Task: find the strain along [010] under uniaxial stress at which the minimum direct gap of MgGeO3 (Cmcm) reached 3.22 eV, within 0.01 eV. Calculations were run with HLE17 in VASP. The calculations started from structures already relaxed with r2SCAN. Settings available for the runs: 0, +0.75, +1.5 and +2.25 %. Nothing in between could be run.

Run 1 was made at 0 % and gave 3.30 eV. The result of the first run, made at an end of the range of settings, was too high. That left only the settings on one side. +0.75 % was tried next and gave 3.27 eV. The last two results, joined by a straight line, put the target near +2.00 %. The next run was at +2.25 %, the closest available, and gave 3.19 eV. Fitting a straight line to the last two runs gave about +1.69 %. The closest setting on hand, +1.5 %, was run next and gave 3.23 eV. That met the target within the tolerance. The search was closed after four runs.

The full list of runs, in order of execution, is given below.

```
strain (%)  minimum direct gap (eV)
0                              3.30
0.75                           3.27
2.25                           3.19
1.5                            3.23
```